The aim here is to find the biaxial strain in the (0001) plane at which PtS2 (CdI2 type) has a minimum optical phonon frequency of 298.2 cm⁻¹, within 0.7 cm⁻¹. The calculations use LDA in SIESTA. Keep in mind that results exist only at -1, 0, +1 and +2 %.

The search begins at +1 %, with a result of 290.5 cm⁻¹. Too low so far. To see which way the value moves, we add a run at +2 %, which gives 287.2 cm⁻¹. From the last two runs, a linear estimate gives roughly -1.3 %. The next run is at -1 %, the nearest available, and gives 301.6 cm⁻¹. A linear estimate from the last two runs points to about -0.3 %. We use 0 %, the closest setting available, and get 297.8 cm⁻¹. This is close enough to the target of 298.2 cm⁻¹, and the search ends after four runs.